We look among 10 crystals of three elements for one with a density of states near the Fermi level of 0.163 states/eV per atom, within 0.020 states/eV per atom. The candidates are calculated one after the other with optB88-vdW, using Quantum ESPRESSO. Before these calculations, the structures were relaxed with rev-vdW-DF2.

As a guide, the table below shows the mean atomic mass of each candidate, known beforehand.

| candidate | mean atomic mass (u) |
|---|---|
| GeSb2Te4 (R-3m) | 118.1 |
| WPI (P-6m2) | 113.9 |
| SiTe3S (Cm) | 88.6 |
| SiPb2C (Pmm2) | 113.6 |
| Si2GeC2 (R3m) | 30.6 |
| ReMoS4 (P-6m2) | 68.4 |
| MoPI (P-6m2) | 84.6 |
| BSbAs2 (P-3m1) | 70.6 |
| Si4GeC5 (R3m) | 24.5 |
| BSbP2 (P-3m1) | 48.6 |

Within crystals of three elements, earlier calculations suggest that a higher mean atomic mass usually comes with a higher density of states near the Fermi level. That tendency guides which candidate is tried next. The first candidate is BSbP2, whose density of states near the Fermi level comes out as 0.273 states/eV per atom. That is too high, so the next candidate is a crystal with a lower mean atomic mass: Si2GeC2, whose mean atomic mass is 30.6 u. It gives 0.226 states/eV per atom. Since the value exceeds the target, the next candidate should have a lower mean atomic mass. This is Si4GeC5, at 24.5 u, which yields 0.168 states/eV per atom. This is the crystal that was sought, so the search stops after three runs.